Searching crystals of three elements for a chosen effective electron mass

This search goes through 10 crystals of three elements to find one with an effective electron mass of 0.47 mₑ, within 0.02 mₑ. The effective electron mass is calculated with LDA in VASP, one candidate at a time. The structures used here were relaxed beforehand with a different method, r2SCAN. Here is the minimum direct gap of every candidate, taken from earlier calculations:

```
candidate,minimum direct gap (eV)
SrMgC4 (Cmmm),2.639
AlInO3 (R32),2.843
Si3Sn3N8 (R3),1.505
ScIn3O6 (R3),2.242
RbPF6 (R-3),7.263
KInBr2 (P-3m1),2.497
Li2PbF6 (P321),3.390
ZrSi3O8 (C2/m),2.928
BaMgC4 (Cmmm),2.287
CaMgC4 (Cmmm),2.596
```

Since earlier results for crystals of three elements show that a larger minimum direct gap mostly comes with a larger effective electron mass, the minimum direct gap gives us a hint about where to look.

First on the list is SrMgC4, which gives an effective electron mass of 0.50 mₑ. Because the result is too high, we choose KInBr2, whose minimum direct gap of 2.497 eV is smaller. Its result is 0.37 mₑ. That falls short, so the next candidate is CaMgC4, with a larger minimum direct gap of 2.596 eV. Its result is 0.47 mₑ. Here we have found the crystal we wanted, after three runs.